## Determination of the thickness of a film with (11-20) faces that gives AlBN2 (P3m1) a specified band gap

The question considered here is the thickness of a film with (11-20) faces at which AlBN2 (P3m1) attains a band gap of 2.53 eV, with a tolerance of 0.05 eV. Calculations with PW91, carried out in GPAW 26.7.0, are used to answer it. The underlying structures are those obtained from an earlier relaxation with PBEsol. Calculations are available only at 4.3, 5.7, 7.1 and 8.6 Å.

The first run, at 4.3 Å, gives 1.84 eV.

A value that is too low at the very edge of the range leaves only one direction open. Accordingly, 5.7 Å is tried next, with a result of 2.36 eV.

The direction of the last step was correct, but its size was not sufficient. A run further on, at 7.1 Å, yields 2.50 eV.

The value is thus close enough to the target of 2.53 eV, and the search concludes.